### Screening crystals that contain boron for a target band gap

Among 13 crystals that contain boron, the aim is to find a crystal with a band gap of 5.227 eV, within 0.200 eV. Each candidate is calculated in turn, using HSE06@PBE in GPAW 26.7.0. These calculations start from structures relaxed in a preceding step with PBE+D3(BJ).

Each candidate's mean atomic mass is already known and serves as a guide. The values are listed below.

| candidate | mean atomic mass (u) |
|---|---|
| Al2B4AsN5 (Amm2) | 20 |
| B2AsN (Cmm2) | 28 |
| InB5N6 (P-62m) | 21 |
| LiBH8O7 (P-1) | 8 |
| AlB5As3N3 (C2) | 29 |
| AlB5N6 (P-62m) | 14 |
| AlBN2 (P-3m1) | 16 |
| AlB3P4 (Pmm2) | 23 |
| Ga2B4P3N3 (Amm2) | 26 |
| GaB5Sb3N3 (C2) | 44 |
| Al3B3P2N4 (Amm2) | 19 |
| AlGa2B3N6 (Amm2) | 24 |
| AlBP2 (Amm2) | 25 |

Since, among crystals that contain boron, the band gap has mostly been smaller where the mean atomic mass is higher, the workflow takes this into account when choosing the next candidate.

Starting the search, AlGa2B3N6 is calculated first and gives 3.511 eV. This is too low, so the next candidate should have a lower mean atomic mass. The choice is AlBN2, whose mean atomic mass is 16 u, and it gives 3.560 eV. Since the result lies below the target, a crystal with a lower mean atomic mass is taken next: LiBH8O7, at 8 u, which gives 6.357 eV. Drawing a straight line through the two most recent results places the target near a mean atomic mass of 11 u. The nearest remaining crystal is AlB5N6, at 14 u, which yields 5.214 eV. The result matches the target of 5.227 eV within the tolerance, so the search stops with this crystal.